The question is at which biaxial strain in the (100) plane the in-plane stress of Al8GaInAs10 (Cm) reaches -1.31 GPa, within 0.30 GPa. Calculations with PET-OMat-S in UPET 0.3.1 answer it. Only the settings -2, -1, +1 and +2 % are available for runs.

At +2 % the result is 2.65 GPa. The value so far is too high. It is known that more stretching needs more tensile stress. The next setting is chosen on the side this points to. That setting is +1 %. It gives 1.35 GPa. The last two runs define a straight line. It meets the target at about -1.0 %. At -1 %, the nearest setting, the value is -1.37 GPa. This value counts as a match for the target of -1.31 GPa. The search ends here.